Searching films that contain tantalum for a target ionisation energy

Using HSE06@PBE in GPAW 26.7.0, we look through 10 films that contain tantalum one by one for an ionisation energy of 7.70 eV, within 0.10 eV. Before these calculations, all structures had been relaxed using PBEsol.

Earlier calculations give the following band gaps for the candidates.

```
candidate         crystal structure                     film  band gap (eV)
LaTaO4(010)                  Cmc2_1                    7.3 Å          5.235
TaNO(010)                    P2_1/c                    7.5 Å          1.724
Ta3P3Se2O13(100)                  –  10 Å, Se at the surface          2.042
MgTaNbO6(100)               P-42_1m                    9.5 Å          4.870
Ta2ZnO6(001)                     C2                   11.7 Å          5.611
Li2TaNbO6(010)                 Amm2                    9.8 Å          5.102
Ba2LaTaO6(010)                 C2/m                    6.1 Å          3.696
TaBO4(110)                 I4_1/amd                   13.2 Å          5.345
BaTaSbO6(11-20)                P312                    5.4 Å          4.407
Ta2O5(100)                     Pmmn                    7.7 Å          4.465
```

In earlier work on films that contain tantalum, the ionisation energy has generally been higher where the band gap is larger, so we pick candidates with that in mind. For MgTaNbO6(100), the first candidate, the calculated ionisation energy is 9.22 eV. Too high, then, so we look for a smaller band gap and pick BaTaSbO6(11-20) (4.407 eV). The result is 7.68 eV. That makes this the crystal we were after, and the search is complete.